**Finding the biaxial strain in the (0001) plane at which ZnSe (wurtzite) reaches a target volume per atom**

We sought the biaxial strain in the (0001) plane at which the volume per atom of ZnSe (wurtzite) reaches 23.28 Å³, within 0.04 Å³, using Stillinger-Weber calculations in LAMMPS 22 Jul 2025. Runs can be carried out only at -1, 0, +1 and +2 %, with no intermediate settings.

Starting at 0 %, we obtain 22.77 Å³. So far the value is too low. It is known that stretching a crystal usually gives it more volume, and the search therefore continues with +1 %, for which we obtain 23.04 Å³. A straight line through the last two runs reaches the target at about +1.9 %. The nearest available setting is +2 %, which gives 23.30 Å³. With this result inside the tolerance, the search stops, having taken three runs in total.